The aim is to identify one of 9 crystals of space group P-6m2 with a density of 4.756 g/cm³, accurate to 0.200 g/cm³, and MACE-MPA-0 calculations in MACE are carried out candidate by candidate.

The table below gives the mean atomic mass of each candidate, which is known beforehand.

| candidate | mean atomic mass (u) |
|---|---|
| K3Ag3Bi2 | 107.36 |
| MnCo3 | 57.93 |
| Lu3YZr4Hf8 | 150.41 |
| Mn2CoCuGe2 | 62.94 |
| GaSb2P3 | 67.69 |
| Na2LiSbO4 | 29.83 |
| InAuSn2 | 137.30 |
| Ti7V | 48.25 |
| Ca3ZnO4 | 31.20 |

For crystals of space group P-6m2, earlier results show that the mean atomic mass and the density mostly rise together, with a higher mean atomic mass usually coinciding with a higher density, and the search made use of this.

Calculated first, Na2LiSbO4 has a density of 3.692 g/cm³. The value lies below the target, which points to a candidate whose mean atomic mass is higher. For MnCo3, with 57.93 u, the result is 8.977 g/cm³. Drawing a straight line through the two most recent results places the target at a mean atomic mass of roughly 35.49 u, which leads to Ca3ZnO4 (31.20 u) and a result of 3.320 g/cm³. Joining the last two results by a straight line suggests a mean atomic mass near 37.99 u. The nearest remaining candidate is Ti7V, with 48.25 u, for which the result is 4.762 g/cm³. This crystal is therefore the one that was sought, and the search ended there.